# Adjusting pressure to reach a target lattice parameter a in MgZn (CsCl type)

This entry records a search for the pressure at which MgZn (CsCl type) has a lattice parameter a of 3.1735 Å, to within 0.0060 Å. All runs use PBEsol in Quantum ESPRESSO. The accessible settings are limited to 0, 2.5, 5 and 7.5 GPa, and the answer is therefore confined to these values.

At 0 GPa, the result was 3.2516 Å.

The present result is too high, and because pressure usually shortens the lattice parameters, the appropriate side of the range is clear. The next run, at 2.5 GPa, returned 3.2077 Å.

The last two results, joined by a straight line, indicate roughly 4.4 GPa. At 5 GPa, the closest setting, the result was 3.1710 Å.

The result agrees with the target of 3.1735 Å within the tolerance, so no further runs are needed. The search took three runs.